Which pressure brings the band gap of Mg2Si (antifluorite) to a set value?

The task is to find the pressure at which Mg2Si (antifluorite) has a band gap of 0.188 eV, within 0.006 eV. Calculations with PBE in CP2K 2026.2 provide the answer. Only the settings 0, 1.5, 3, 4.5 and 6 GPa are available for runs.

A first calculation at 6 GPa gives 0.159 eV. The first value is too low, and the setting behind it already lies at the edge of the range. The remaining candidates all lie on one side, and 4.5 GPa comes next. It yields 0.186 eV. This lies within the tolerance, so the search stops.